Calculations with r2SCAN in VASP 6.6.1 serve to establish the pressure at which In3Cu5O4 (Cm) attains a volume per atom of 15.269 Å³, within 0.050 Å³. The available runs are restricted to the settings 0, 1.5, 3, 4.5 and 6 GPa.

The search starts at 1.5 GPa, where the result is 15.514 Å³. It is known that pressure lowers the volume per atom. With the present value too high, the appropriate next setting is 3 GPa, and it gives 15.243 Å³. With this result the target of 15.269 Å³ is met within the tolerance, and the search ends.